**Which of the crystals that contain scandium has the wanted maximum zone-centre phonon frequency without LO shift**

Using UPET with PET-OMAD-S, the maximum zone-centre phonon frequency without LO shift is calculated for one of 13 crystals that contain scandium after another, until one comes within 20.00 cm⁻¹ of 334.41 cm⁻¹. The table below lists the mean nearest-neighbour distance of each candidate, taken from earlier calculations.

| candidate | structure | mean nearest-neighbour distance (Å) |
|---|---|---|
| ScAl2N3 | P3m1 | 1.92 |
| Sc2Al | P6_3/mmc | 2.88 |
| ScAl2Sb3 | P-6m2 | 2.84 |
| ScTaC2 | R-3m | 2.23 |
| Sc2In2BN5 | R3m | 2.16 |
| La2Sc2SiSn | I4mm | 3.00 |
| RbScS2 | R-3m | 2.75 |
| YSc2Ga3N6 | C2/m | 2.10 |
| YScIn2N4 | Pm | 2.30 |
| ScN | rock salt | 2.23 |
| Y3Sc4N7 | Cm | 2.26 |
| ScNbS3 | R-3 | 2.49 |
| ScPb2AsS6 | Fm-3m | 2.56 |

As a guide, earlier results show that crystals that contain scandium with a larger mean nearest-neighbour distance mostly have a lower maximum zone-centre phonon frequency without LO shift.

The search starts with ScPb2AsS6, which gives 388.73 cm⁻¹. Too high. Moving to a larger mean nearest-neighbour distance, the next choice is RbScS2 (2.75 Å), which yields 328.73 cm⁻¹. This is the crystal that was being looked for, so the search ends here.